For WGeO4 (P4/mmm), the pressure is varied until the density is within 0.030 g/cm³ of 9.339 g/cm³. All runs use PET-MAD-S 1.6 in UPET 0.3.1. Runs exist for 0, 3, 6 and 12 GPa only. Other settings are not covered.

Run 1: 3 GPa, result 9.169 g/cm³. Value so far: too low. Physically, pressure raises the density. The search therefore moves to 12 GPa, with the result 9.671 g/cm³. From the last two points, a straight line predicts the target at about 6.0 GPa. Running at 6 GPa, the nearest available value, gives 9.341 g/cm³. That lies within the tolerance, so no further runs are made.